# Finding the biaxial strain in the (001) plane that gives Mg3Zn4Se4S3 (Imm2) its target density

We want the biaxial strain in the (001) plane at which the density of Mg3Zn4Se4S3 (Imm2) comes to 3.82 g/cm³, give or take 0.01 g/cm³. Calculations with vdW-DF-cx in SIESTA should tell us. For this study, runs are limited to -4.5, -3, -1.5 and 0 %, with nothing in between.

We start at 0 % and get 3.78 g/cm³. So far the result is too low. We know that stretching a crystal usually lowers its density, so that points to −1.5 % as the next setting. It gives 3.82 g/cm³. The search ends here, since this is within the tolerance. Total: two runs.